Target: a minimum direct gap of 1.02 eV, within 0.08 eV, among 10 crystals of space group Cm. Each candidate is calculated with PBEsol in GPAW 26.7.0, one after the other. These calculations start from structures relaxed with another method, PBE.

The table below gives the known mean atomic mass for every candidate.

| candidate | mean atomic mass (u) |
|---|---|
| Al3GaO6 | 24.7 |
| Al3SbAsP | 51.4 |
| InBN2 | 38.4 |
| Zr2TiPb3O9 | 66.4 |
| Zn2Cd3S5 | 62.8 |
| Si5SnC6 | 27.6 |
| Bi2Sb2Te3Se3 | 128.1 |
| Al8GaInSb10 | 80.9 |
| TaNbS5 | 62.0 |
| Al2Ga3InP6 | 47.0 |

Among crystals of space group Cm, a higher mean atomic mass mostly goes with a smaller minimum direct gap, according to earlier results. This guides the choice of candidates. For Zr2TiPb3O9, the first candidate, the result is 2.81 eV. To lower the result, the search moves to a higher mean atomic mass, choosing Bi2Sb2Te3Se3 (128.1 u). Its result is 0.20 eV. The result lies below the target. Next is Al8GaInSb10, whose mean atomic mass of 80.9 u is lower, and the calculation gives 0.71 eV. Result of the search: no match. Over three runs, the computed values together with the search rule have placed the expected mean atomic mass between 66.4 u and 80.9 u, and no untried candidate is in that range. The closest value obtained is 0.71 eV for Al8GaInSb10.